A screen of crystals of 5 elements for a chosen effective electron mass

The task was to find a crystal with an effective electron mass of 0.193 mₑ, within 0.020 mₑ, among 11 crystals of 5 elements. Calculations used PBEsol in VASP, one crystal after another.

The band gap of every candidate was already known from earlier calculations. Here they are.

| candidate | band gap (eV) |
|---|---|
| Mg2Zn3CdTe2Se4 (Cm) | 0.7 |
| MgZn2CdSn2O8 (C2/m) | 0.5 |
| AlIn2Si3C3N3 (P31m) | 2.3 |
| RbCaCO3F (P-6m2) | 4.4 |
| BaSr2PbHF7 (Pm) | 3.8 |
| Sr3ZrHfSnO9 (Amm2) | 3.9 |
| CsRbAgAsCl6 (F-43m) | 1.0 |
| Hf3Si2GeSn2O16 (Pmm2) | 2.2 |
| MgZnCd2Te2Se2 (P1) | 1.0 |
| YAl2Ga4InN8 (Cm) | 1.6 |
| Ca2MgCdI2N2 (Cmm2) | 0.6 |

We relied on a trend seen in crystals of 5 elements. Where the band gap was larger, the effective electron mass was mostly larger too. The next candidate was picked on that basis. The search began with BaSr2PbHF7, which gave 0.953 mₑ. Above the target. A crystal with a smaller band gap was needed. We took MgZn2CdSn2O8 (0.5 eV), which gave 0.186 mₑ. This crystal met the target of 0.193 mₑ. The search ended.